Target: a change in volume per atom of 9.915 %, within 0.400 %, for one of 10 point defects in crystals that contain nitrogen. Calculations are done one at a time with PBEsol in Quantum ESPRESSO 7.5. Each candidate already has a calculated distance to the site's neighbours. These are:

```
candidate	crystal structure	defect	mean distance to neighbours (Å)
AlBPN	P3m1	Zn-doped, cell of 36 atoms	1.9737
ScInN2	R-3m	25% Zr, +1.2% biaxial strain in the (0001) plane	2.2635
Sc2GaIn2N5	R3m	20% C	2.3204
Sr6GaN5	P6_3/mcm	Y-doped, cell of 24 atoms	2.2953
Ta4N5	I4/m	As-doped, cell of 36 atoms	2.3991
Mg2SiSnN4	I-4	25% S	2.2946
HfTiN2	P4/mmm	12.5% As	2.4205
Nb2WCN2	P3m1	S-doped, cell of 24 atoms	2.3302
AlGa4InN6	P3m1	25% Fe	1.9544
Ti2CN	R-3m	V-doped, cell of 28 atoms	2.1014
```

Guide for the choice: in earlier results for point defects in crystals that contain nitrogen, distance to the site's neighbours and change in volume per atom mostly rise together.

The first calculation, for AlGa4InN6 with 25% Fe, gives -0.556 %. The result is below target. Next comes ScInN2 with 25% Zr, whose distance to the site's neighbours is larger at 2.2635 Å, and it gives 1.319 %. The result lies below the target. The next candidate therefore has a larger distance to the site's neighbours: HfTiN2 with 12.5% As, at 2.4205 Å, which gives 9.772 %. This is the crystal that was looked for, so the search stops here.